### Matching the band gap of Hf3TeS5 (single layer) to a target through the biaxial strain in its plane

Question: which biaxial strain in its plane gives Hf3TeS5 (single layer) a band gap of 1.223 eV, to within 0.030 eV? Runs with Quantum ESPRESSO at the PBEsol level settle it. These calculations use structures relaxed with PBE. The calculations are limited to 0, +1.5, +3 and +6 %.

The first run, at +6 %, gives 1.492 eV. Since the first run was already at an end of the range and came out too high, all remaining settings lie on one side. +1.5 % is next and gives 1.083 eV.

A linear estimate from the last two runs puts the target at about +3.0 %, so we run the closest setting, +3 %, and get 1.234 eV. The result is within tolerance, which ends the search after three runs.